We search 14 crystals of three elements for one with a volume per atom of 12.20 Å³, within 0.70 Å³, and calculate the volume per atom with SevenNet-0 in SevenNet 0.13.0 for one candidate at a time. Below, we list the mean atomic mass of each candidate, available before the search.

<table>
<tr><th>candidate</th><th>mean atomic mass (u)</th></tr>
<tr><td>Li3VO4 (Pmn2_1)</td><td>16.97</td></tr>
<tr><td>In3As2P (P3m1)</td><td>87.55</td></tr>
<tr><td>In4CuAu (I422)</td><td>119.97</td></tr>
<tr><td>Ni2PdPt (P2/m)</td><td>104.72</td></tr>
<tr><td>MnPd2Sb (Heusler)</td><td>97.38</td></tr>
<tr><td>Ca3SiO (Imma)</td><td>32.86</td></tr>
<tr><td>TaNbO4 (Pmn2_1)</td><td>56.31</td></tr>
<tr><td>MgZnO2 (Pmmn)</td><td>30.42</td></tr>
<tr><td>Mn5CoSn6 (Immm)</td><td>87.16</td></tr>
<tr><td>Si3Ge4Sn (Amm2)</td><td>61.69</td></tr>
<tr><td>Ta2Si3Ge (C2)</td><td>86.46</td></tr>
<tr><td>CsCaH3 (cubic perovskite)</td><td>35.20</td></tr>
<tr><td>Al4Ni5Cu3 (P3m1)</td><td>49.34</td></tr>
<tr><td>La4PbSb2 (I-42d)</td><td>143.77</td></tr>
</table>

For crystals of three elements, earlier results show that the volume per atom mostly rises with the mean atomic mass, with a higher mean atomic mass giving a larger volume per atom. This steers the search.

The first candidate is Mn5CoSn6, and its volume per atom comes out at 18.71 Å³.

To bring the value down, we take Al4Ni5Cu3, a crystal with a lower mean atomic mass of 49.34 u. The result is 11.89 Å³.

The result identifies this crystal as the one sought, which completes the search.